### Finding the biaxial strain in the (001) plane that gives CsTlF3 (Fm-3m) a chosen minimum direct gap

This record follows a search for the biaxial strain in the (001) plane that brings the minimum direct gap of CsTlF3 (Fm-3m) to 2.262 eV, within 0.010 eV. All runs used LDA in VASP. Results can be looked up for the settings -2, -1, 0, +1 and +2 %, but not for any intermediate setting.

Starting at 0 %, we obtain 2.199 eV.

Too low. Since one point says nothing about the direction, we make a second run at -1 %, which gives 2.121 eV.

A linear estimate from the last two runs puts the target near +0.8 %. We use the closest available setting, +1 %, and get 2.264 eV.

With this result the target of 2.262 eV is met, and the search ends.